## Reaching a chosen in-plane stress in Zn4Cd4Te7S (Cm) by adjusting the biaxial strain in the (100) plane

We determine the biaxial strain in the (100) plane at which the in-plane stress of Zn4Cd4Te7S (Cm) reaches 0.79 GPa within 0.10 GPa, using PBE calculations in the unnamed code. Runs are available at -2, -1, +1 and +2 % and at no intermediate values.

Initially, at -1 %, the value is -0.60 GPa. Because more stretching needs more tensile stress, a result that is too low points to +2 % as the next setting. This run gives 1.13 GPa.

Following a straight line through the latest pair of runs points to roughly +1.4 %. The calculation at +1 % returns 0.58 GPa. Since neither +1 % nor +2 % gives a result within the tolerance, no setting is found, even though these neighbours bracket the target of 0.79 GPa. The closest is +1 %, at 0.58 GPa. By linear interpolation, the target corresponds to about +1.4 %.